Among 10 crystals that contain vanadium, one with a net spin moment per atom of 0.28 μB is sought, within 0.01 μB. The candidates are calculated one by one with PBEsol in SIESTA. The input structures had been relaxed with PBE+D3(BJ).

The following values of the density of states near the Fermi level were calculated earlier. There is one per candidate.

| candidate | DOS within 0.2 eV of the Fermi level (states/eV per atom) |
|---|---|
| ZrHfVSe6 (P3m1) | 0.332 |
| VClO (Pmmn) | 0.796 |
| V2Se3S (P3m1) | 0.417 |
| VSnTe4 (P3m1) | 0.741 |
| VSn2Se2S4 (P3m1) | 0.321 |
| VSnSe4 (P2/m) | 0.560 |
| VMoS4 (P-6m2) | 0.341 |
| VSn2Se4S2 (C2/m) | 0.585 |
| VWS4 (P-6m2) | 0.415 |
| ZrHfVTe6 (P3m1) | 0.490 |

Earlier results for crystals that contain vanadium show a trend. Those with a higher density of states near the Fermi level mostly have a larger net spin moment per atom. This trend guides the choice of candidates.

1. The search starts with ZrHfVSe6. The result is 0.12 μB.
2. The last result is too low. A higher density of states near the Fermi level should help, so V2Se3S (0.417 states/eV per atom) is calculated. It gives 0.27 μB.

This crystal meets the target. No further candidates were checked.